**A crystal with a chosen effective electron mass among crystals of space group P1**

There are 9 crystals of space group P1 to choose from. We want one with an effective electron mass of 0.387 mₑ, give or take 0.030 mₑ. We calculate one candidate at a time with PBEsol in VASP. Below is the band gap of each candidate. These numbers are from earlier calculations.

```
candidate      band gap (eV)
Li2H6SeSO10             4.06
Mg6Zn4CdHgO12           1.10
Rb8SiGeO8               2.53
ScAl3B2N6               2.57
Al4In6SbAs8P            0.40
Y2Sc2InN5               0.70
Cd4Si3GeN8              1.52
Cs4H4Se3SO16            3.72
Y2TaNbO8                2.71
```

For crystals of space group P1, earlier results show that the band gap and the effective electron mass mostly rise together. So a larger band gap points to a larger effective electron mass. I chose candidates with this in mind. We start with Al4In6SbAs8P. The result is 0.038 mₑ. Since the result is too low, we look for a larger band gap. Cd4Si3GeN8 has 1.52 eV. Its result is 0.262 mₑ. From the last two results, a straight line suggests a band gap near 2.15 eV. We take Rb8SiGeO8, whose band gap is 2.53 eV. The result is 0.398 mₑ. It meets the target within the tolerance. The search needed three runs to find this crystal.